### Searching crystals that contain caesium for a target Young's modulus

Below, 11 crystals that contain caesium are examined one at a time until one has a Young's modulus within 2 GPa of 23 GPa. Each Young's modulus is calculated with MACE-MPA-0 in MACE 0.3.16. The volume per atom of each candidate is known from earlier calculations and is listed below.

| candidate | structure | volume per atom (Å³) |
|---|---|---|
| Cs2TeSe2 | Cmc2_1 | 42.30 |
| CsNa2Sb | Heusler | 32.98 |
| Cs2Na2Sb2O5 | Cm | 25.70 |
| CsCa4AsO3 | P-6m2 | 26.19 |
| CsLiTaNbO6 | R3m | 14.15 |
| Cs4TiSnI12 | R-3m | 47.53 |
| CsScWMoO8 | P3m1 | 21.68 |
| CsBa2AsCl2 | P-6m2 | 39.34 |
| Cs2NaMoF6 | Fm-3m | 18.73 |
| Cs4MnCoS4 | I222 | 33.18 |
| CsTlI2Br | P4/mmm | 47.30 |

The choice is guided by what earlier results show for crystals that contain caesium: where the volume per atom is larger, the Young's modulus is mostly lower.

The search begins with Cs4TiSnI12, and the result is 8 GPa.

Too low. Moving to a smaller volume per atom, the search takes CsBa2AsCl2, at 39.34 Å³, which returns 28 GPa.

From a linear estimate based on the last two results, the target should lie at a volume per atom of roughly 41.39 Å³. We take Cs2TeSe2, whose volume per atom of 42.30 Å³ is nearest, and get 15 GPa.

No candidate was found. Going by the results collected and the rule used to choose candidates, a crystal that meets the target would have a volume per atom between 39.34 Å³ and 42.30 Å³. None of the candidates still untried falls there. The best result, 28 GPa, belongs to CsBa2AsCl2.